**Searching crystals of four elements for a target minimum direct gap**

We look among 11 crystals of four elements for a minimum direct gap of 0.72 eV, within 0.07 eV. The minimum direct gap is computed for a single candidate at a time, using PBEsol in the unnamed code. For each candidate, the formation energy comes from earlier calculations. They are listed here.

| candidate | structure | formation energy (eV/atom) |
|---|---|---|
| Na2La2Si3O10 | I4/mmm | -2.8158 |
| Hf2CoCuGe2 | R3m | -0.5823 |
| Hf2SiPbO8 | P3m1 | -2.3562 |
| Li2NbVO6 | P4/m | -2.3508 |
| BaCaTi2O6 | Amm2 | -3.2080 |
| Sc2Ga2InN5 | C2/m | -0.7976 |
| CaHgSO | P6_3mc | -1.4727 |
| KHf2BiO6 | I-42m | -2.6664 |
| RbKNb2O6 | R3m | -2.5657 |
| Sc4AlInN6 | Pm | -1.4933 |
| MgCdSn2P4 | I-4 | -0.1963 |

For crystals of four elements, earlier results point one way. When the formation energy is higher, the minimum direct gap is mostly smaller. That helps decide which candidate to try.

We start with Sc4AlInN6. The result is 0.83 eV.

To bring the value down, we need a higher formation energy. CaHgSO has -1.4727 eV/atom and gives 0.75 eV.

This crystal is the one that was sought, and the search stops.